We want the lattice parameter a of BP (zinc blende) to come to 4.4408 Å, within 0.0070 Å, by changing the pressure. Calculations with PBEsol in Quantum ESPRESSO show when it does. Only the settings 0, 5, 10 and 20 GPa are available for runs.

We start at 0 GPa and get 4.5179 Å. The value is too high. Since pressure usually shortens the lattice parameters, the next setting to try is 10 GPa, which gives 4.4382 Å. This is within the tolerance, so the search stops here. For exactly 4.4408 Å, interpolation between the runs gives about 9.67 GPa.